To find the biaxial strain in the (0001) plane that gives AlGa3O6 (R3) a mean nearest-neighbour distance of 1.9510 Å (within 0.0020 Å), we ran a series of PBE calculations in VASP. Only the settings -1, 0, +1 and +2 % can be used here, so any value in between has to be judged from these runs.

Starting at 0 %, we obtain 1.9268 Å. The current value is too low, and stretching a crystal usually moves its atoms apart. This points to +1 % as the next setting. The run gives 1.9380 Å. From a linear estimate through the last two points, the target should be reached at roughly +2.2 %. Running at the nearest setting, +2 %, gives 1.9497 Å. This is acceptably close to the target of 1.9510 Å, so the search is complete.